## Finding the number of layers that gives MoS2 (P6_3/mmc) the wanted ionisation energy

For MoS2 (P6_3/mmc), we search for the number of layers that gives an ionisation energy of 5.534 eV, within 0.030 eV. Each run uses r2SCAN+D3(BJ) in VASP 6.6.1. We can run the calculations only at 1, 2, 3 and 5 layers.

At 2 layers, the first calculation yields 5.645 eV.

The value is too high. With only one run we cannot tell the direction, so a second run at 5 layers follows and gives 5.459 eV.

The target lies between the results at 2 layers and 5 layers, so we try 3 layers, which lies between them. It gives 5.526 eV.

With this result inside the tolerance, the search is complete.